Which of 14 crystals of space group R3 has a longitudinal speed of sound of 5.8 km/s, within 0.2 km/s? We calculate the longitudinal speed of sound for one candidate at a time, using SevenNet-l3i5+D3(BJ) in SevenNet. The mean atomic mass of each candidate is already known. It is listed below.

```
candidate,mean atomic mass (u)
Mg2TiSiO6,22.06
Co4SiGe3,60.21
ScGaIn2O6,44.03
LaYScAlO6,39.57
LiTaNbAgO6,48.47
HfZn2GeO6,47.79
HfZn2PbO6,61.24
Al5GaN6,24.06
La3ScO6,55.77
HfZn2SiO6,43.33
Mg2TiGeO6,26.51
ScGa2InO6,39.52
LaSc2AlO6,35.18
HfZn2SnO6,52.40
```

The choice was guided by earlier results for crystals of space group R3. In that group, those with a higher mean atomic mass mostly have a lower longitudinal speed of sound. For Mg2TiGeO6, the first candidate, we get 8.1 km/s. The result is above the target. The next candidate should have a higher mean atomic mass. We choose HfZn2GeO6, at 47.79 u. It gives 6.5 km/s. The last two results give a linear estimate of about 57.10 u for the mean atomic mass. Among those left, La3ScO6 is nearest, at 55.77 u. It gives 5.4 km/s. From the last two results, a straight line suggests a mean atomic mass near 52.87 u. We take HfZn2SnO6, whose mean atomic mass is 52.40 u. The result is 6.0 km/s. It meets the target within the tolerance. The search needed four runs to find this crystal.